# Matching the minimum direct gap of AlP (zinc blende) to a target value through the thickness of a film with (110) faces

Calculations with LDA in GPAW are used to find the thickness of a film with (110) faces at which AlP (zinc blende) has a minimum direct gap of 1.618 eV, to within 0.020 eV. The crystal structures had been relaxed beforehand with PBEsol. Calculations are available for 3.9, 7.7, 11.6 and 15.5 Å only.

The first calculation, at 15.5 Å, results in 1.588 eV. The first run was made at the extreme setting and gave a value that is too low, so only settings on one side remain. The next run, at 7.7 Å, gives 1.716 eV. As the target falls between the values obtained at 7.7 Å and 15.5 Å, 11.6 Å is chosen next, lying between them. The result is 1.629 eV. With this, the tolerance is satisfied. In total, three runs were made.